To find the shear strain between [100] and [001] giving Al2AsP (P-4m2) a band gap of 1.126 eV (tolerance 0.010 eV), a series of PBEsol calculations was run in PySCF 2.15.1. The crystal structures had been relaxed with PBE before these calculations. Only the settings 0, +1.5, +3 and +4.5 % can be run.

The search starts at +4.5 %, with a result of 1.034 eV. Run 1 was made at an extreme setting. Its result falls short of the target, which leaves the settings on one side as the only candidates. +1.5 % follows and yields 1.200 eV. A straight line through the last two points meets the target at about +2.8 %, so the next run is at +3 %, the nearest available setting. It gives 1.124 eV. This meets the target of 1.126 eV within the tolerance, and the search stops here.